Exercise: finding a wanted density among crystals that contain nickel

The task is to find, among 12 crystals that contain nickel, a crystal with a density of 8.703 g/cm³, within 0.200 g/cm³. The density is computed for one candidate after another, using LDA in CP2K. Each candidate's mean atomic mass is given below. These values are known before the search begins.

```
candidate      structure  mean atomic mass (u)
GaNi5P            P4/mmm                  56.3
LaGa2Ni             Cmmm                  84.3
MgNi3C             Pm-3m                  42.5
Mg2Ni       antifluorite                  35.8
TiNiSi2           Pmn2_1                  40.7
CoNi2          CdI2 type                  58.8
CoNiPI              P3m1                  68.9
CdNi3C             Pm-3m                  60.1
Ni2Si           P6_3/mmc                  48.5
NiS                  R3m                  45.4
NiCu5               C2/m                  62.7
Co2Ni2AsP3          Pmm2                  50.4
```

Among crystals that contain nickel, a higher mean atomic mass mostly goes with a higher density. This is known from earlier results. It helps us choose the next candidate. The search begins with TiNiSi2, which gives 5.479 g/cm³. Too low. Next comes NiCu5, with a higher mean atomic mass of 62.7 u. It yields 9.571 g/cm³. We draw a straight line through the last two results. It reaches the target near a mean atomic mass of 58.0 u. The closest candidate left is CoNi2 (58.8 u), which gives 9.661 g/cm³. This is unexpected. The result for CoNi2 is further from the target, although its mean atomic mass pointed the other way. Other factors besides the mean atomic mass must matter. We carry on. We are above the target. We therefore move to a lower mean atomic mass. The candidate Co2Ni2AsP3 has 50.4 u and gives 6.975 g/cm³. The linear estimate gives a mean atomic mass of 55.8 u. The best match left is GaNi5P, at 56.3 u. The calculation gives 8.608 g/cm³. The result for GaNi5P, 8.608 g/cm³, meets the target of 8.703 g/cm³. The search took five runs.